For Ge (diamond), we search for the biaxial strain in the (001) plane that gives a volume per atom of 23.410 Å³ within 0.050 Å³. The runs use PW91 in GPAW 26.7.0. Calculations are available only at -1.5, -0.75, 0, +0.75 and +1.5 %.

We start at 0 %. This gives 23.903 Å³. Because stretching a crystal usually gives it more volume, a result that is too high points to −0.75 %. That setting gives 23.673 Å³. A straight line through the last two points meets the target near −1.61 %. We take −1.5 %, the nearest setting, which gives 23.443 Å³. This is within the tolerance of the target, so the search stops.